Search over pressure for a target minimum direct gap of TaNb2VO10 (Pm)

It is to be determined at which pressure the minimum direct gap of TaNb2VO10 (Pm) is 1.625 eV, with a tolerance of 0.006 eV. r2SCAN calculations in VASP are used for this. Only the settings 0, 1.5, 3, 4.5 and 6 GPa are available for the runs.

A first run was made at 0 GPa, giving 1.545 eV. The first run was made at an end of the available range, and the value obtained was too low. Only settings on one side therefore remain, and 1.5 GPa is used next. A value of 1.569 eV is obtained. A straight line through the last two runs reaches the target at about 5.0 GPa. The nearest available setting, 4.5 GPa, was run next and gave 1.623 eV. This agrees with the target of 1.625 eV within the tolerance. The search is therefore completed, after three runs.